**Finding the biaxial strain in the (001) plane that gives Ta2NbWO8 (C2/m) the wanted density of states near the Fermi level**

Using PBE in VASP 6.6.1, we look for the biaxial strain in the (001) plane at which the density of states near the Fermi level of Ta2NbWO8 (C2/m) equals 0.51 states/eV per atom to within 0.01 states/eV per atom. Keep in mind that calculations are available only at -2.4, -1.2, 0, +1.2 and +2.4 %, so the answer has to be one of these settings.

Starting at -1.2 %, we find 0.43 states/eV per atom.

The value is below the target. With only one point we cannot yet tell the direction, so we try -2.4 %, which gives 0.42 states/eV per atom.

The direction was wrong. On the other side, at 0 %, we find 0.45 states/eV per atom.

The last step went the right way but not far enough, so we go further, to +2.4 %. This gives 0.50 states/eV per atom.

The result lies within the tolerance, and we are done.

To close, the table shows all runs in the order in which they were made.

| strain (%) | DOS within 0.4 eV of the Fermi level (states/eV per atom) |
|---|---|
| -1.2 | 0.43 |
| -2.4 | 0.42 |
| 0 | 0.45 |
| 2.4 | 0.50 |